### Crystals of space group P-3m1 that contain tellurium screened for a given longitudinal speed of sound

Which of 10 crystals of space group P-3m1 that contain tellurium has a longitudinal speed of sound of 3.987 km/s, within 0.050 km/s? Candidates were calculated one at a time with PET-OMat-S in UPET. Each candidate's mean atomic mass, known beforehand, is given in the table below.

| candidate | mean atomic mass (u) |
|---|---|
| FeNiTe2 | 92.43 |
| PdPtTe2 | 139.18 |
| CrAgTe2 | 103.77 |
| Ge2SnTe2Se | 99.69 |
| ZrPdTe4 | 118.01 |
| Sm2TeS2 | 98.49 |
| HfPdTe4 | 132.55 |
| Sn3TeSe2 | 106.95 |
| TiPdTe4 | 110.78 |
| CdPb2Te2Se | 143.50 |

For crystals of space group P-3m1 that contain tellurium, a higher mean atomic mass had mostly gone with a lower longitudinal speed of sound in earlier results, and this was used to decide which candidate to try.

The search began with FeNiTe2, which gave 4.521 km/s.

This was too high, so a crystal with a higher mean atomic mass came next: Sn3TeSe2, whose mean atomic mass was 106.95 u. It gave 3.520 km/s.

A straight line through the last two results put the target at a mean atomic mass of about 100.18 u. Of the candidates left, Ge2SnTe2Se came nearest, at 99.69 u, and gave 3.656 km/s.

Being too low, the result pointed to a lower mean atomic mass. Sm2TeS2 (98.49 u) was calculated next and gave 3.891 km/s.

Across four runs, the best result was 3.891 km/s, obtained for Sm2TeS2. The results and the rule guiding the search indicated that the wanted crystal should have a mean atomic mass between 92.43 u and 98.49 u. Since no untried candidate lay in that range, the search was ended there.